At which biaxial strain in the (0001) plane does the density of Zr3HfSe8 (P-3m1) come to 6.114 g/cm³, within 0.007 g/cm³? Calculations with PBE+D3(BJ) in VASP 6.6.1 give the answer. Calculations are available only at the following settings: 0, +0.5, +1 and +1.5 %.

At 0 %, the first run gives 6.163 g/cm³.

Given that the value is too high and that stretching a crystal usually lowers its density, the appropriate next setting is +1 %. It yields 6.066 g/cm³.

A linear estimate from the last two runs puts the target near +0.51 %. We use the closest available setting, +0.5 %, and get 6.114 g/cm³.

At +0.5 % we get 6.114 g/cm³, which is close enough to 6.114 g/cm³. The search is finished after three runs.

All runs mentioned above appear in the table below, listed in the order in which they were made.

```
strain (%)  density (g/cm³)
0                     6.163
1                     6.066
0.5                   6.114
```